**Crystals of space group P3m1: identification of a crystal with a target maximum zone-centre phonon frequency without LO shift**

The task is to find which of 13 crystals of space group P3m1 has a maximum zone-centre phonon frequency without LO shift of 501 cm⁻¹, within 20 cm⁻¹. The maximum zone-centre phonon frequency without LO shift is calculated for one candidate at a time with PBE in VASP. Values of mean nearest-neighbour distance for each candidate, from earlier calculations, are listed below.

| candidate | mean nearest-neighbour distance (Å) |
|---|---|
| Cd2HgS3 | 2.58 |
| TiCdSbN | 2.17 |
| Hg2TeSe | 2.76 |
| Hg4SeS3 | 2.61 |
| CuAgBr2 | 2.53 |
| Al2InSb3 | 2.72 |
| YScGaN3 | 2.26 |
| HgPbSe2 | 2.78 |
| LaBiS3 | 2.84 |
| AlSb2As3 | 2.60 |
| MgHg3Te2S2 | 2.65 |
| Zn4TeSeS2 | 2.43 |
| MgCdS2 | 2.49 |

Among crystals of space group P3m1, a larger mean nearest-neighbour distance has mostly been found together with a lower maximum zone-centre phonon frequency without LO shift in earlier results. This trend is used to select candidates.

The search starts with CuAgBr2, which gives 156 cm⁻¹.

Since the value is below the target, TiCdSbN is chosen next for its smaller mean nearest-neighbour distance of 2.17 Å. It yields 801 cm⁻¹.

A straight line through the last two results puts the target at a mean nearest-neighbour distance of about 2.34 Å. Of the remaining candidates, YScGaN3 comes nearest (2.26 Å), and it gives 599 cm⁻¹.

Above target. Next is Zn4TeSeS2, with a larger mean nearest-neighbour distance (2.43 Å). Result: 312 cm⁻¹.

The search ends without a match. Based on the results so far and the selection rule, the wanted crystal should have a mean nearest-neighbour distance between 2.26 Å and 2.43 Å, but none of the remaining candidates falls in that range. The closest result was that of YScGaN3, at 599 cm⁻¹.